The goal was to find, among 14 crystals of space group Cm, a crystal with a band gap of 3.383 eV, give or take 0.100 eV. Candidates were calculated one by one with PBE+D3 in GPAW 26.7.0. All crystal structures had been relaxed beforehand using PBEsol.

The known mean atomic mass of the candidates is shown in the following table.

| candidate | mean atomic mass (u) |
|---|---|
| Al2GaN3 | 28 |
| Cd3TeSeS | 96 |
| Al2In4As3P3 | 69 |
| Ga2Sb2As3P | 80 |
| Ga5In2Sb5P2 | 89 |
| Al4GaInP6 | 40 |
| Ga3InSbAs3 | 84 |
| Zn3CdO4 | 47 |
| Al2Ga2As3P | 56 |
| Al2In4Sb3P3 | 81 |
| AlGaInSb3 | 96 |
| Ga2SiGeO7 | 32 |
| Al5Sb2As2P | 56 |
| MgIn2Sb | 94 |

This rule held for crystals of space group Cm in earlier results: those with a higher mean atomic mass mostly had a smaller band gap. It shaped the order of the search.

1. First came Al2In4Sb3P3, and its band gap turned out to be 0.184 eV.
2. Too low, and the search moved to a lower mean atomic mass, choosing Al2GaN3 (28 u), which gave 3.399 eV.

This was the crystal in question, since its value lay within the tolerance of the target.